This section describes a search among 14 crystals of four elements for a maximum zone-centre phonon frequency without LO shift of 341.8 cm⁻¹ (tolerance 20.0 cm⁻¹). Candidates were calculated sequentially with PET-MAD-S 1.6 in UPET. The table below gives the bulk modulus of each candidate, taken from earlier calculations.

| candidate | structure | bulk modulus (GPa) |
|---|---|---|
| VWMoSi6 | Fmm2 | 191.39 |
| Mg6TeSe3S2 | Pm | 48.16 |
| Ag3Bi2PSe6 | P-3m1 | 61.30 |
| Mg2Cd2HgS5 | R3m | 58.05 |
| Zr2Pb2N3F3 | Pmmm | 124.78 |
| KSr2AsI2 | P-6m2 | 22.77 |
| InBSbAs | Pm | 69.62 |
| KSc2AgS4 | P2/m | 56.64 |
| Si3Ge3Sn2C2 | R3m | 86.02 |
| Al3InCd2Se8 | C2 | 36.06 |
| ZrTi2VSi8 | Amm2 | 131.36 |
| TiRe3Te4S4 | R3m | 61.19 |
| Pb6Te2SeS3 | C2/m | 47.69 |
| AlInSbAs | R3m | 52.24 |

The choice of the next candidate draws on earlier results for crystals of four elements, in which a higher bulk modulus was mostly accompanied by a higher maximum zone-centre phonon frequency without LO shift.

For Pb6Te2SeS3, taken first, the result is 183.3 cm⁻¹. The value lies below the target. The next candidate, Si3Ge3Sn2C2, has a higher bulk modulus of 86.02 GPa and yields 735.0 cm⁻¹. A straight line through the last two results puts the target at a bulk modulus of about 58.70 GPa. Of the remaining candidates, Mg2Cd2HgS5 comes closest (58.05 GPa), and it gives 377.7 cm⁻¹. Joining the last two points by a straight line suggests a bulk modulus of roughly 55.24 GPa. We therefore calculated KSc2AgS4 (56.64 GPa), the closest of those left, obtaining 346.6 cm⁻¹. The search thus ends with this crystal, whose value agrees with the target of 341.8 cm⁻¹ within the tolerance.